## Searching crystals of four elements for a given shear modulus

The search covers 11 crystals of four elements. For each candidate, UPET calculates the shear modulus with PET-OMAD-S. The target is 153.51 GPa, with a tolerance of 5.00 GPa.

Each candidate has a formation energy from earlier calculations. These values are collected in the following table.

```
candidate           formation energy (eV/atom)
Li2ScTaTe4 (P2/m)                        -0.81
Al2Ga3SbAs4 (Imm2)                       -0.29
ZrHf3Ti2N6 (Pm)                          -1.93
LiZnPtSn (F-43m)                         -0.54
GaIn3As2P2 (P-4m2)                       -0.22
Zr2Hf2CN3 (Cm)                           -1.76
In4Sb2AsP (P-42m)                        -0.11
Al2InSbP2 (P3m1)                         -0.26
Al3Ga2BSb6 (P3m1)                         0.06
CuAg4AuSn6 (R-3)                         -0.03
Zr2HfCN2 (P3m1)                          -1.68
```

The choice of candidates is guided by earlier results for crystals of four elements. In these, the shear modulus is mostly lower when the formation energy is higher.

CuAg4AuSn6 is calculated first. It gives 17.16 GPa. This result is too low. The next candidate therefore has a lower formation energy. It is Zr2Hf2CN3, with a formation energy of -1.76 eV/atom. Its result is 150.49 GPa. This is the crystal the search was looking for. It was found after two runs.